Which of 8 crystals that contain manganese has a maximum zone-centre phonon frequency without LO shift of 177.1 cm⁻¹, within 4.0 cm⁻¹? Candidates were calculated one at a time with PBE in VASP 6.6.1.

Values of the mean nearest-neighbour distance from earlier calculations are given below for all candidates.

<table>
<tr><th>candidate</th><th>structure</th><th>mean nearest-neighbour distance (Å)</th></tr>
<tr><td>MnCdS2</td><td>R3m</td><td>2.455</td></tr>
<tr><td>MnCo3</td><td>Pmmm</td><td>2.467</td></tr>
<tr><td>MnPtAs</td><td>half-Heusler</td><td>2.602</td></tr>
<tr><td>MnCoNiSi</td><td>F-43m</td><td>2.454</td></tr>
<tr><td>MnNi2Sn</td><td>Heusler</td><td>2.624</td></tr>
<tr><td>MnFe</td><td>CsCl type</td><td>2.434</td></tr>
<tr><td>MnCdTe2</td><td>R3m</td><td>2.772</td></tr>
<tr><td>MnCdSe2</td><td>R3m</td><td>2.581</td></tr>
</table>

The candidates were ordered using earlier results for crystals that contain manganese: in those, a larger mean nearest-neighbour distance mostly meant a lower maximum zone-centre phonon frequency without LO shift. MnCdSe2 came first and gave a maximum zone-centre phonon frequency without LO shift of 204.8 cm⁻¹. Too high, so the search moved to a larger mean nearest-neighbour distance, choosing MnNi2Sn at 2.624 Å. It gave 208.6 cm⁻¹. Against the rule of thumb, MnNi2Sn took the result further from the target. The mean nearest-neighbour distance was clearly not the only factor, and the search continued. Being too high, the result pointed to a larger mean nearest-neighbour distance. MnCdTe2 (2.772 Å) was calculated next and gave 176.7 cm⁻¹. Its result matched 177.1 cm⁻¹ within the tolerance, which made it the crystal looked for.